Which of 11 crystals that contain iron has a formation energy of -0.327 eV/atom, within 0.080 eV/atom? Candidates are calculated one at a time with PBEsol in VASP. Earlier calculations provide the mean nearest-neighbour distance for all candidates, as listed below.

```
candidate         structure  mean nearest-neighbour distance (Å)
In2FeF4              I4/mmm                               2.2361
TaVFe2               P4/mmm                               2.4736
BaZrFe2O6            P4/mmm                               2.0176
ZrTiFe2Pb2Bi2O12         C2                               1.9915
SrFe2As2             I4/mmm                               2.4758
V6FePd                 Pm-3                               2.3567
NaFeS2O8               C2/m                               1.5918
FeNi4Pd2Pt             P4mm                               2.5042
Fe3Co2Ni7             P-4m2                               2.4499
FePd              CsCl type                               2.5968
Fe12SnPbBi2           P-6m2                               2.5127
```

Earlier results for crystals that contain iron show that those with a larger mean nearest-neighbour distance mostly have a higher formation energy. This was used to guide the choice. Starting with In2FeF4, the calculated formation energy is -1.653 eV/atom. The result is too low, so a crystal with a larger mean nearest-neighbour distance is chosen next: Fe12SnPbBi2, with 2.5127 Å. It gives 0.228 eV/atom. A straight line through the last two results puts the target at a mean nearest-neighbour distance of about 2.4311 Å. Of the crystals left, Fe3Co2Ni7 comes nearest, at 2.4499 Å, and gives -0.066 eV/atom. A straight line through the last two results puts the target at a mean nearest-neighbour distance of about 2.3941 Å. Of the candidates left, V6FePd comes nearest, with 2.3567 Å, and it gives -0.182 eV/atom. Based on the results and the rule used to guide the search, the crystal sought should have a mean nearest-neighbour distance between 2.2361 Å and 2.3567 Å. None of the remaining candidates falls within these limits, so the search was stopped. The nearest value came from V6FePd (-0.182 eV/atom).